## Finding the biaxial strain in the (001) plane at which HfTi3Si4 (Pm) reaches a target volume per atom

We look for the biaxial strain in the (001) plane that brings the volume per atom of HfTi3Si4 (Pm) to 15.29 Å³ (tolerance 0.03 Å³), calculating with PBE in VASP. Keep in mind that runs are restricted to -1.2, 0, +1.2 and +2.4 %.

A first run at +1.2 % comes out at 15.74 Å³.
So far the result is too high. We know that stretching a crystal usually gives it more volume. That points to -1.2 %, which gives 15.31 Å³.
Close enough to the target of 15.29 Å³. The search ends after two runs.